### Biaxial strain in the (001) plane as a means to set the mean nearest-neighbour distance of Pt2Ir (Immm)

The aim here is to find the biaxial strain in the (001) plane that gives Pt2Ir (Immm) a mean nearest-neighbour distance of 2.712 Å, within 0.003 Å. All runs use PET-OMAD-S, in UPET. The available runs are limited to 0, +1, +2 and +3 %.

The search starts at 0 %. This gives 2.727 Å. Too high a result at the end of the range leaves only one direction open. The first run gave such a result. The next run therefore uses +2 %. It yields 2.690 Å. A straight line through the last two points crosses the target at about +0.8 %. The run at +1 %, the nearest setting, gives 2.710 Å. This lies close enough to the target of 2.712 Å. The search stops after three runs.

The table that follows summarises the runs. Their order is the order of calculation.

```
strain (%)  mean nearest-neighbour distance (Å)
0                                         2.727
2                                         2.690
1                                         2.710
```